The task is to find the share of Ga replaced by In at which Ga3AlAs4 (Pm) has a lattice parameter c of 13.7705 Å, give or take 0.0400 Å. We use PBEsol in VASP and try one setting after another. Only 0, 16.7, 50, 83.3 and 100 % are available as settings for the runs, and any answer must be chosen from among them.

We begin with a first run at 16.7 %, which gives 13.2903 Å.

The value is below the target. Since one run does not show the direction, we try 0 % next and get 13.1569 Å.

A linear estimate from the last two runs points to roughly 77 %. The nearest setting we can use is 83.3 %, which gives 13.7625 Å.

This is close enough to 13.7705 Å to count as a match, so no further runs are needed. In total we made three runs.